There are 12 crystals of space group C2 to choose from. The aim is a density of 5.543 g/cm³, within 0.100 g/cm³. Candidates are calculated one after the other with PBE in the unnamed code. We already know the mean atomic mass of all candidates. It is listed below.

| candidate | mean atomic mass (u) |
|---|---|
| SeS | 56 |
| TiSn2O6 | 42 |
| MoSi7 | 37 |
| Cu2H3 | 26 |
| Ba2V3Tl5O12 | 75 |
| BeCdS4 | 42 |
| BeB2P3 | 21 |
| Si2GeO6 | 25 |
| SiGe | 50 |
| Cd2HgS3 | 87 |
| CuSb2 | 102 |
| CdSe | 96 |

The choice is guided by a trend. For crystals of space group C2, those with a higher mean atomic mass mostly show a higher density.

The starting candidate is BeB2P3. The value obtained is 2.449 g/cm³.

The value is too low. A higher mean atomic mass is called for, so Ba2V3Tl5O12 comes next (75 u). The result is 5.481 g/cm³.

With this result the target is met. The search ends here.